The task is to find the biaxial strain in the (001) plane at which AlPtW6 (Pm-3) has a mean nearest-neighbour distance of 2.5652 Å, to within 0.0006 Å. The answer is sought through PBE calculations in Quantum ESPRESSO 7.5. Only the settings 0, +0.5, +1 and +1.5 % may be used for the runs.

The search begins at +1.5 %, which gives 2.5692 Å.

The search has so far produced a value that is too high. Because stretching a crystal usually moves its atoms apart, it proceeds to +1 %, where the result is 2.5650 Å.

That result lies within the tolerance, and the search is complete.

By interpolation between runs, the setting for exactly 2.5652 Å is roughly +1.024 %.